# The strain along [1-100] under uniaxial stress at which WS2 (R3m) attains a prescribed minimum direct gap

The aim is to find the strain along [1-100] under uniaxial stress at which the minimum direct gap of WS2 (R3m) reaches 2.59 eV within 0.01 eV. Each run uses HSE06+D3 in VASP. Only the settings -2.4, -1.6, -0.8 and 0 % are available for calculation.

At 0 %, the first run yields 2.43 eV. At the starting setting, which lies at one end of the range, the value came out too low. All remaining candidates lie on one side of this setting. Of these, -1.6 % was run next. Its result is 2.54 eV. A straight line through the last two runs reaches the target at about -2.33 %. The nearest available setting is -2.4 %, which gives 2.59 eV. This result matches the target of 2.59 eV within the tolerance. The search ends here, after three runs.